For TiN (rock salt), the question is which strain along [001] under uniaxial stress gives a density of 5.29 g/cm³, with a tolerance of 0.01 g/cm³. The runs use PBE in VASP 6.6.1. Calculations are available only at -2, -1, 0, +1 and +2 %.

A first run at 0 % yields 5.36 g/cm³. The value found up to this point is too high. Stretching a crystal usually lowers its density, so the search moves to +1 %, where the result is 5.32 g/cm³. By a linear estimate from the last two runs, the target lies at about +1.8 %. The closest setting that can be used is +2 %, and it gives 5.29 g/cm³. The target is reached within the tolerance, and the search finishes here.